Using SIESTA with PBEsol, we determine the pressure at which the density of TiO2 (I4_1/amd) comes to 4.15 g/cm³, allowing a tolerance of 0.01 g/cm³. Runs are limited to 0, 4, 8 and 12 GPa, and no intermediate settings are available.

The first run, at 4 GPa, gives 3.98 g/cm³. Physically, pressure raises the density. As the value so far is too low, the next run was made with 8 GPa, which yields 4.07 g/cm³. From the last two runs, a linear estimate puts the target at roughly 11.6 GPa. The run at 12 GPa, the nearest available setting, gives 4.15 g/cm³. This agrees with the target of 4.15 g/cm³ within the tolerance, and the search ends after three runs.